Which of the crystals of space group Cmcm reaches the wanted minimum direct gap

The aim is to find, among 12 crystals of space group Cmcm, one with a minimum direct gap of 4.51 eV, within 0.20 eV. Candidates are calculated one after another with HSE06@PBE in GPAW. The structures come from an earlier relaxation with PBEsol.

For each candidate, the mean atomic mass is already available:

| candidate | mean atomic mass (u) |
|---|---|
| ZnGe2O5 | 36.33 |
| CsSrCl3 | 65.38 |
| Al2SiO5 | 20.26 |
| NaH2IO2 | 30.65 |
| KAg2I3 | 105.92 |
| ZnSn2O5 | 47.85 |
| NaClO4 | 20.41 |
| MgZr2O5 | 35.84 |
| ZnSi2O5 | 25.19 |
| NaICl2O2 | 42.13 |
| MgAgPO4 | 32.45 |
| Ta3N5 | 76.61 |

Previous results for crystals of space group Cmcm suggest a link: a higher mean atomic mass mostly comes with a smaller minimum direct gap. The choice of candidates follows this.

ZnSn2O5 is calculated first. The result is 2.93 eV. Too low. The search moves to a lower mean atomic mass and takes ZnSi2O5 (25.19 u). Its result is 6.32 eV. A straight line through the last two results reaches the target at a mean atomic mass near 37.29 u. Next is ZnGe2O5, closest at 36.33 u, which gives 3.62 eV. The last two results, on a straight line, point to a mean atomic mass of about 32.66 u. Among those left, MgAgPO4 is closest with 32.45 u. Its result is 4.64 eV. This crystal meets the target, which ends the search after four runs.